**Finding the biaxial strain in the (110) plane that gives LiCl (rock salt) a target maximum zone-centre phonon frequency without LO shift**

Calculations with PBEsol in VASP are used to find out at which biaxial strain in the (110) plane the maximum zone-centre phonon frequency without LO shift of LiCl (rock salt) equals 188 cm⁻¹, to within 1 cm⁻¹. Runs are available only at the following settings: 0, +1.5, +3 and +4.5 %.

The starting point is 0 %, and the result there is 209 cm⁻¹. The first run used the setting at one end of the available range, and its result was too high. Only settings on one side of it remain, so the next run uses +3 %, which gives 197 cm⁻¹.

The last two results define a straight line that reaches the target at about +5.2 %. Since the closest setting available is +4.5 %, the next run uses it and gives 188 cm⁻¹. This value matches 188 cm⁻¹ within the tolerance, which ends the search.